This section seeks the pressure that brings the band gap of Ta2O5 (I4/mmm) to 1.72 eV within 0.01 eV, using a series of PBE calculations in VASP. The set of settings at which calculations were possible is limited to 0, 1.5, 3, 4.5 and 6 GPa.

The first calculation, at 0 GPa, gives 1.66 eV. A value that is too low at an extreme setting leaves only one direction open. Accordingly, 1.5 GPa was examined next, and it gave 1.69 eV. On a linear estimate from the last two points, the target should be reached at roughly 3.0 GPa. At 3 GPa, the nearest setting available, the calculation gives 1.72 eV. This value meets the target of 1.72 eV within the tolerance, so no further runs are required.